We look for the pressure that gives AlHgO2 (R-3m) a Fermi velocity of 3.72 ×10⁵ m/s, within 0.02 ×10⁵ m/s, using PBEsol calculations in Quantum ESPRESSO 7.5. The available runs cover 0, 2, 4 and 8 GPa and nothing in between.

Starting from 0 GPa, the calculation gives 3.63 ×10⁵ m/s.

With the first run at an extreme setting already falling short, the search can move in one direction only. It continues with 4 GPa and obtains 3.80 ×10⁵ m/s.

A linear estimate based on the last two runs lands at about 2.1 GPa, so the next run uses 2 GPa, the nearest available setting. It gives 3.72 ×10⁵ m/s.

With the target reached within the tolerance, no further runs are needed. In total the search took three runs.

All of the runs discussed above are gathered here in the order they were performed.

| pressure (GPa) | mean Fermi velocity (×10⁵ m/s) |
|---|---|
| 0 | 3.63 |
| 4 | 3.80 |
| 2 | 3.72 |